## The electron affinity across films with (11-20) faces: a search for a set value

This search looks for a crystal with an electron affinity of 3.10 eV, within 0.07 eV, among 12 films with (11-20) faces. Each candidate is calculated separately with PBEsol as implemented in SIESTA 5.4.2. Structural relaxation preceded the calculations and was carried out with PBE. The candidates and their band gap, known from earlier calculations, are as follows.

| candidate | crystal structure | film | band gap (eV) |
|---|---|---|---|
| In4P3N(11-20) | R3m | 6.1 Å | 0.57 |
| AlInCdO4(11-20) | R3m | 8.4 Å | 1.09 |
| MgZnO2(11-20) | R-3m | 7.6 Å | 0.70 |
| CaZn2Sb2(11-20) | P-3m1 | 6.7 Å | 0.82 |
| Al2PN(11-20) | R3m | 3.4 Å | 2.71 |
| AlGaO3(11-20) | R-3 | 9.9 Å | 2.10 |
| Mg2SeS(11-20) | P3m1 | 6.2 Å | 2.90 |
| MgSiO3(11-20) | R3c | 4.9 Å | 3.22 |
| ScAlO3(11-20) | R3c | 10.2 Å | 3.81 |
| MgScGaO4(11-20) | R3m | 6.7 Å | 3.13 |
| GaInAsN(11-20) | P3m1 | 3.7 Å | 1.38 |
| Ga2In3AsP4(11-20) | R3m | 8.2 Å | 1.31 |

The selection relies on a trend seen in earlier results for films with (11-20) faces: a larger band gap mostly accompanies a smaller electron affinity.

The first candidate is CaZn2Sb2(11-20), with a calculated electron affinity of 3.18 eV.

This is above the target, so a crystal with a larger band gap is taken next: AlInCdO4(11-20), with a band gap of 1.09 eV. It gives 4.70 eV.

The value for AlInCdO4(11-20) runs counter to the rule of thumb and moves away from the target. Factors other than the band gap evidently contribute, and further candidates are examined. Since the value exceeds the target, the search moves to a larger band gap and takes MgSiO3(11-20) (3.22 eV). Its result is 3.02 eV.

Joining the two latest results by a straight line gives a band gap of roughly 3.12 eV for the target. Among those left, MgScGaO4(11-20), with 3.13 eV, lies nearest. Its result is 2.68 eV.

Contrary to expectation from the band gap, the result for MgScGaO4(11-20) is further from the target. The search proceeds with the remaining candidates. As the result lies below the target, Al2PN(11-20) is chosen next for its smaller band gap of 2.71 eV. It yields 3.11 eV.

The value is within the tolerance of the target, so this is the crystal that was looked for, and five runs were needed.